This search looks for the pressure that brings the density of Au (fcc) to 19.822 g/cm³. A deviation of up to 0.030 g/cm³ is accepted. All runs use PET-OMAD-S in UPET 0.3.1. Only the settings 0, 1.5, 3, 4.5 and 6 GPa were available for the runs.

We begin at 1.5 GPa. The result is 19.495 g/cm³.

The result so far is too low. It is known that pressure raises the density. The next run therefore uses 4.5 GPa. It gives 19.834 g/cm³. This is close enough to the target value of 19.822 g/cm³. The search therefore ends.